I searched for the pressure at which the mean nearest-neighbour distance of Ti2AlMoC2 (P6_3mc) is 2.2100 Å, give or take 0.0010 Å, using RPBE in VASP. Keep in mind that the calculations can only be done at 0, 2.5, 5 and 7.5 GPa.

The first run, at 0 GPa, gave 2.2319 Å. With the current value too high, and given that pressure usually brings the atoms closer together, the sensible next step was 2.5 GPa. It produced 2.2242 Å.

From a linear estimate through the last two runs, the target should be at about 7.1 GPa. At 7.5 GPa, the nearest available setting, the result was 2.2097 Å. Since that falls inside the tolerance, no further runs were needed. In total it took three runs.